Target: a density of 9.037 g/cm³ within 0.300 g/cm³. Candidates: 11 crystals of space group I4mm. Calculations: PET-OMAD-S, UPET, one at a time.

Already available for all candidates is the mean atomic mass:

```
candidate,mean atomic mass (u)
Ca4BiAs,74.04
ZrTi2N2O,38.50
YAlInAs3,75.91
ZrHf3Si4Se2S2,80.09
GaMoAs,80.20
Mo2TeSO12,33.97
Sr4H4BrCl3,45.06
Ta2Nb5WC2N6,69.90
MgCdSn2PbS5,74.16
Zn4PbSe2S3,72.28
Pt6GeSb,170.61
```

Trend for crystals of space group I4mm from earlier results: higher mean atomic mass, mostly higher density. The candidates are chosen accordingly. Run 1, Mo2TeSO12: 3.788 g/cm³. The result falls short of the target. Next: GaMoAs, whose mean atomic mass is higher (80.20 u). Result: 8.927 g/cm³. The target is 9.037 g/cm³, and this crystal meets it. Total: two runs.